At what pressure does TiTa2NbRu4 (Cmmm) reach a density of 13.2 g/cm³, within 0.1 g/cm³? To find out, I run calculations with PET-OMAD-S in UPET. The setup allows runs at 0, 4, 8 and 16 GPa, with no settings in between or beyond these.

Starting at 0 GPa, the calculation gives 12.4 g/cm³.
The value so far is too low. Since pressure raises the density, the next run moves to 4 GPa, which gives 12.6 g/cm³.
From the last two runs, a linear estimate gives 16.0 GPa. The closest setting available is 16 GPa, and it gives 13.2 g/cm³.
The target of 13.2 g/cm³ is now met within the tolerance, so the search ends after three runs.